**Finding the share of Li replaced by Cu at which LiNbO3 (R3c) reaches a target maximum gap near the Fermi level**

Which share of Li replaced by Cu gives LiNbO3 (R3c) a maximum gap near the Fermi level of 3.982 eV? We accept results within 0.100 eV. The calculations use the unnamed code with r2SCAN. We can only run the calculation at 0, 7.14, 12.5 and 25 %. No other settings are available.

The first run, at 25 %, gives 1.393 eV.

The first setting lies at the end of the range. Its value is too low. So the search continues on the one side that is left, with 7.14 %. This gives 1.655 eV.

The last step went the right way, but not far enough. So we go on to 0 %. It gives 4.002 eV.

The value matches 3.982 eV within the tolerance, and no further run is needed.